Goal of this workflow: among 11 crystals of three elements, find one whose effective hole mass is within 0.1 mₑ of 2.6 mₑ. The candidates are calculated one at a time in VASP 6.6.1 at the PBE level. Each candidate's minimum direct gap is known from previous calculations and is listed below.

| candidate | minimum direct gap (eV) |
|---|---|
| AlInS3 (R-3) | 1.5 |
| Mg3ZnTe4 (P-43m) | 1.8 |
| GeSn3O8 (P3m1) | 1.4 |
| LiZnN (half-Heusler) | 0.5 |
| MgCd3Te4 (Amm2) | 0.9 |
| Al4GaSb5 (R3m) | 0.5 |
| SiPbC2 (P-4m2) | 1.0 |
| Ga2In3P5 (I-4m2) | 0.7 |
| Al2AsP (C2) | 1.5 |
| Sc4InN5 (R3m) | 1.8 |
| CaTa2O6 (P4_2/mnm) | 2.6 |

For crystals of three elements, earlier calculations suggest that minimum direct gap and effective hole mass tend to rise together. The choice of the next candidate follows this trend.

For MgCd3Te4, the first candidate, we get 0.2 mₑ. The result is below the target. Next is CaTa2O6, whose minimum direct gap is larger at 2.6 eV, and it comes out at 2.6 mₑ. That matches 2.6 mₑ within the tolerance, so this crystal is the one, found after two runs.